Among 12 crystals that contain gallium, we look for one with a minimum direct gap of 5.01 eV, to within 0.20 eV. Each candidate is calculated in turn, with r2SCAN in VASP. The structures used here had already been relaxed with PBEsol. Here are the candidates with their known mean atomic mass:

```
candidate   structure  mean atomic mass (u)
ScGaIn2O6          R3                  44.0
Sc2GaN3         P-3m1                  33.6
Rb2KGaF6        Fm-3m                  39.4
Y2AlGaO6           Cm                  37.1
GaIn2N3          Imm2                  56.9
LiGaO2           R-3m                  27.2
MgGa2O4           R3m                  32.5
Ga2InAs2P       I-4m2                  72.5
AlGaCu2O4          Pc                  36.0
Sc2GaBiO6          Cm                  46.5
AlGa6As4P3        R3m                  59.9
Ga2PN              Cm                  46.1
```

Earlier results give a guide for crystals that contain gallium: when the mean atomic mass is higher, the minimum direct gap is mostly smaller.

1. Starting with Sc2GaBiO6, we get 2.71 eV.
2. That is too low, so next we take a crystal with a lower mean atomic mass: MgGa2O4, whose mean atomic mass is 32.5 u. It gives 3.25 eV.
3. The value is too low. Going to a lower mean atomic mass, the next candidate is LiGaO2 at 27.2 u, giving 5.00 eV.

That is within the tolerance, so the search is over.